Using UPET with PET-MAD-S 1.6, candidates among 11 crystals that contain hafnium are calculated one by one until one has a maximum zone-centre phonon frequency without LO shift of 635.03 cm⁻¹, within 20.00 cm⁻¹.

Each candidate already has a calculated mean nearest-neighbour distance. These are:

| candidate | structure | mean nearest-neighbour distance (Å) |
|---|---|---|
| HfTiPt2S8 | C2/m | 2.427 |
| HfGe5N8 | Pm | 1.845 |
| ZrHf2TiN4 | Cm | 2.215 |
| HfTaMo4 | Cmmm | 2.750 |
| ZrHfNbN3 | P3m1 | 2.238 |
| HfSiC2 | P-4m2 | 1.984 |
| HfSiGe2O8 | Immm | 1.846 |
| Zr4Hf3N7 | C2/m | 2.260 |
| HfTi2C3 | C2/m | 2.186 |
| HfAl | P4/mmm | 2.945 |
| Cs2HfS3 | P2_1/m | 2.784 |

Earlier results for crystals that contain hafnium show that those with a larger mean nearest-neighbour distance mostly have a lower maximum zone-centre phonon frequency without LO shift. This guides the choice. For HfSiC2, taken first, the maximum zone-centre phonon frequency without LO shift is 749.03 cm⁻¹. Since the value is too high, a crystal with a larger mean nearest-neighbour distance is chosen next. This is HfTi2C3, with 2.186 Å, and it gives 718.53 cm⁻¹. Drawing a straight line through the two latest points gives a mean nearest-neighbour distance of roughly 2.739 Å. HfTaMo4, with 2.750 Å, is nearest and yields 261.14 cm⁻¹. The last two results, joined by a straight line, point to a mean nearest-neighbour distance of about 2.289 Å. Taking Zr4Hf3N7, at 2.260 Å, gives 504.48 cm⁻¹. To bring the value up, ZrHf2TiN4 is chosen (mean nearest-neighbour distance 2.215 Å, smaller). Result: 559.12 cm⁻¹. Stopping here. Between 2.186 Å and 2.215 Å is where the mean nearest-neighbour distance of the wanted crystal should be, judging by the results and the search rule, yet every remaining candidate falls outside that range. ZrHf2TiN4 came closest, with 559.12 cm⁻¹. The target was 635.03 cm⁻¹.